The aim is to find which of 12 crystals that contain boron has a shear modulus of 63.51 GPa within 4.00 GPa. Calculations with PET-OMat-S in UPET 0.3.1 treat the candidates one after the other. The following table collects the mean nearest-neighbour distance of each candidate as obtained in earlier calculations.

| candidate | mean nearest-neighbour distance (Å) |
|---|---|
| Lu2FeNi3B4C2 (C222) | 1.847 |
| In2B2SbAs2P (Pmm2) | 2.289 |
| Mn3FeCo4B4 (Amm2) | 2.124 |
| B4SbAs2P (P-42m) | 2.066 |
| ScVB2O6 (R-3) | 1.532 |
| Ga3B2P5 (R3m) | 2.145 |
| GaIn2BSb4 (R3m) | 2.597 |
| GaBP2 (R3m) | 2.081 |
| La2AlBO6 (P4/mmm) | 1.929 |
| Al3GaInBP6 (Cm) | 2.266 |
| Ta2B (Pbcn) | 2.234 |
| B4PN3 (Pm) | 1.624 |

The choice of candidates follows a trend seen in earlier results for crystals that contain boron. In these, a larger mean nearest-neighbour distance usually comes with a lower shear modulus.

1. Our first calculation, for GaBP2, gives 72.45 GPa.
2. Since the result is too high, the next candidate has a larger mean nearest-neighbour distance. Mn3FeCo4B4 (2.124 Å) gives 126.26 GPa.
3. Contrary to the rule of thumb, Mn3FeCo4B4 takes the value further from the target. The mean nearest-neighbour distance evidently does not decide the outcome alone, and the search goes on. To bring the value down, we move to GaIn2BSb4, which has a larger mean nearest-neighbour distance (2.597 Å). Its result is 20.47 GPa.
4. From a straight line through the two most recent results, the target corresponds to a mean nearest-neighbour distance of about 2.405 Å. The closest remaining crystal is In2B2SbAs2P (2.289 Å), with a result of 33.22 GPa.
5. The value falls short of the target. We therefore choose Ga3B2P5, whose mean nearest-neighbour distance is smaller at 2.145 Å, and obtain 63.57 GPa.

With this result inside the tolerance, the search identifies this crystal and concludes after five runs.